Calculations with PBE in the unnamed plane-wave code were used to locate the biaxial strain in the (001) plane at which the density of SrLi2Nb2O7 (I4/mmm) came to 4.551 g/cm³, within 0.006 g/cm³. Only the settings -2, -1, 0, +1 and +2 % were available for the calculations.

At 0 %, the initial run resulted in 4.564 g/cm³. The result was too high, so the next setting was taken on the side indicated by the relation that stretching a crystal usually lowers its density. +1 % was then calculated, giving 4.533 g/cm³. No setting satisfied the tolerance. The target of 4.551 g/cm³ fell between the results for 0 % and +1 %, which are neighbours among the available settings. 0 % gave the nearest value, 4.564 g/cm³. A straight-line interpolation between the two results reached the target at about +0.4 %.